Which biaxial strain in the (001) plane gives KGe3P3 (Pmc2_1) a minimum direct gap of 1.481 eV, within 0.020 eV? Runs with r2SCAN in VASP settle this. The crystal structures had previously been relaxed with LDA. We may carry out runs at -1.2, 0, +1.2 and +2.4 % and at no intermediate or additional settings.

Run 1 at +2.4 %: 1.333 eV. Since the first run was already at an end of the range and came out too low, all remaining settings lie on one side. 0 % is next and gives 1.672 eV.

A linear estimate from the last two runs puts the target near +1.4 %. We take the closest setting, +1.2 %, and obtain 1.495 eV. The result agrees with the target of 1.481 eV within the tolerance, so no further runs are needed.

All the runs mentioned so far are given in the table below, in the order of calculation.

| strain (%) | minimum direct gap (eV) |
|---|---|
| 2.4 | 1.333 |
| 0 | 1.672 |
| 1.2 | 1.495 |